**Electron affinity across films with (110) faces that contain tellurium: search for a target value**

Among 8 films with (110) faces that contain tellurium, we look for an electron affinity of 3.81 eV, to within 0.03 eV, running HSE06 in the unnamed code for one candidate after another.

Earlier calculations give the band gap of each candidate:

| candidate | crystal structure | film | band gap (eV) |
|---|---|---|---|
| Ga2GeTe(110) | I-42d | 8.4 Å | 1.170 |
| MgZnTe2(110) | I-42d | 11.1 Å | 2.942 |
| MgHgTe2(110) | I-42d | 13.7 Å | 2.013 |
| ZnBeTe2(110) | I-42d | 4.1 Å | 3.478 |
| AuSbTe(110) | C2/c | 8.4 Å | 0.973 |
| HgZnTe2(110) | I-42d | 13.4 Å | 1.590 |
| GeSn4Te5(110) | I4 | 13.9 Å | 1.197 |
| In2GeTe(110) | I-42d | 9.0 Å | 1.298 |

The choice is guided by earlier results for films with (110) faces that contain tellurium: where the band gap is larger, the electron affinity is mostly smaller.

The first candidate is GeSn4Te5(110), and its electron affinity comes out as 3.44 eV. That is too low, so a crystal with a smaller band gap is next: AuSbTe(110), whose band gap is 0.973 eV. It gives 4.15 eV. Linear estimate: a band gap near 1.080 eV. The closest remaining candidate is Ga2GeTe(110) at 1.170 eV, which yields 3.81 eV. With a result matching 3.81 eV, this crystal is the one looked for. It took three runs.